Which of 9 crystals that contain silicon has an effective electron mass of 0.361 mₑ, within 0.010 mₑ? The effective electron mass is calculated with PBEsol in GPAW 26.7.0, one candidate at a time. The table lists the minimum direct gap of each candidate from earlier calculations.

```
candidate,minimum direct gap (eV)
HfSiGe2O8 (Pmmm),1.5
HfSi2GeO8 (I-4m2),1.6
SiCO4 (Cc),6.8
Zr2SiGe3N8 (Cm),1.1
SiGe3Sn2N8 (C2/m),0.9
ZrSiO4 (F-43m),5.0
Si5SnC6 (Pm),1.1
Al2Si2O7 (Fd-3m),4.1
Si2PbN4 (Cc),1.2
```

The choice among crystals that contain silicon is guided by earlier results. Within crystals that contain silicon, a larger minimum direct gap mostly comes with a larger effective electron mass. For SiGe3Sn2N8, the first candidate, the effective electron mass comes out as 0.196 mₑ. With the value too low, the next candidate is Al2Si2O7, with a larger minimum direct gap (4.1 eV). It yields 0.362 mₑ. This crystal meets the target of 0.361 mₑ, so the search stops here.